**Search among crystals that contain gallium for a target formation energy**

Search over 12 crystals that contain gallium for a formation energy of -0.26 eV/atom, within 0.05 eV/atom. Method: LDA. Program: CP2K. One candidate per run. Earlier calculations give the volume per atom of each candidate:

| candidate | volume per atom (Å³) |
|---|---|
| GaInGe2Te6 (P312) | 29.506 |
| Ga3InSb2As2 (P3m1) | 26.357 |
| Ga4InP5 (Imm2) | 20.666 |
| Ga8Se7S (P3m1) | 23.306 |
| Ga4TeSe2S (P3m1) | 24.256 |
| GaSb (wurtzite) | 27.755 |
| Al2GaBP4 (Pmm2) | 17.569 |
| GaIn3N4 (Pm) | 14.185 |
| GaInCu2O4 (R-3m) | 12.069 |
| AlGaIn2P4 (P-4m2) | 22.241 |
| AlGaCu2O4 (P-3m1) | 10.175 |
| Sc2GaIn2N5 (Imm2) | 11.234 |

For crystals that contain gallium, volume per atom and formation energy mostly rise together: a larger volume per atom, a higher formation energy. This guides which candidate comes next.

1. Starting with GaInCu2O4 gives a formation energy of -1.36 eV/atom.
2. The result is below the target. Ga3InSb2As2 has a larger volume per atom (26.357 Å³) and is tried next. It gives -0.18 eV/atom.
3. A straight line through the last two results puts the target at a volume per atom of about 25.388 Å³. Of the candidates left, Ga4TeSe2S comes nearest, with 24.256 Å³. It gives -0.52 eV/atom.

Status: no match. Expected volume per atom range: 24.256 Å³ to 26.357 Å³, from the results so far and the search rule. Untried candidates in this range: none. Closest result: Ga3InSb2As2, with -0.18 eV/atom.